Among 12 films with (110) faces that contain oxygen, a crystal with an ionisation energy of 4.96 eV (tolerance 0.20 eV) was sought. Each candidate was calculated in turn with r2SCAN+D3(BJ)-ATM in the unnamed code.

The table below records the mean nearest-neighbour distance of each candidate, as obtained in earlier calculations.

\begin{tabular}{lrrr}
\hline
candidate & crystal structure & film & mean nearest-neighbour distance (Å) \\
\hline
Mg3Zn2O5(110) & I4/mmm & 8.5 Å & 2.093 \\
BSbO4(110) & I4\_1/amd & 4.4 Å & 1.599 \\
GeO2(110) & rutile & 6.3 Å & 1.811 \\
IrO2(110) & Pa-3 & 3.4 Å & 1.893 \\
K2O(110) & antifluorite & 6.7 Å & 2.667 \\
Bi2SeO6(110) & Ccce & 10.7 Å & 1.886 \\
MoO2(110) & fluorite & 8.7 Å & 2.062 \\
Ca2Ge3O8(110) & C2/m & 10.3 Å & 1.876 \\
ZrO2(110) & P2\_1/c & 10.9 Å & 2.042 \\
HfSiO4(110) & I4\_1/amd & 4.7 Å & 1.720 \\
ThSiO4(110) & I4\_1/amd & 5.0 Å & 1.752 \\
SnO2(110) & Pbcn & 3.7 Å & 1.970 \\
\hline
\end{tabular}

Previous results for films with (110) faces that contain oxygen had shown that a larger mean nearest-neighbour distance was mostly accompanied by a lower ionisation energy, and the next pick was based on this.

1. A first calculation for BSbO4(110) returned 8.40 eV.
2. With the result too high, the search moved to a larger mean nearest-neighbour distance: Mg3Zn2O5(110) (2.093 Å), which gave 5.07 eV.

The requirement was met, and no further crystals were examined.